### Tuning the mean nearest-neighbour distance of CoRuSi2 (P4mm) by pressure

To find the pressure at which CoRuSi2 (P4mm) had a mean nearest-neighbour distance of 2.316 Å, within 0.002 Å, a series of PET-MAD-S 1.6 calculations was run in UPET. Runs could be performed only at 0, 3, 6, 9 and 12 GPa.

A first run was made at 3 GPa and gave 2.307 Å. The result up to this point had been too low. As pressure usually brings the atoms closer together, 0 GPa lay on the side that should correct this, and it gave 2.316 Å. This met the target within the tolerance, which concluded the search.